The question is which biaxial strain in the (0001) plane brings the volume per atom of In3Au2Sb (R3m) to 23.672 Å³, within 0.030 Å³. Calculations with PET-OMAD-S in UPET answer it. The set of possible settings is limited to -2.25, -1.5, -0.75 and 0 %.

The search starts at 0 %. The result is 23.941 Å³.

The value so far is too high. It is known that stretching a crystal usually gives it more volume. This points to -0.75 %. The run there gave 23.861 Å³.

A straight line through the last two runs reaches the target near -2.52 %. The nearest available setting is -2.25 %. It gives 23.623 Å³.

The target lies between the results at -2.25 % and -0.75 %. The next run is at -1.5 %, between the two. It gives 23.759 Å³.

The results for -2.25 % and -1.5 % straddle 23.672 Å³. These settings are neighbours. Neither result is close enough. -2.25 % gives the nearest value, 23.623 Å³. A straight line between the two results meets the target near -1.98 %.

Run log, in order of execution:

| strain (%) | volume per atom (Å³) |
|---|---|
| 0 | 23.941 |
| -0.75 | 23.861 |
| -2.25 | 23.623 |
| -1.5 | 23.759 |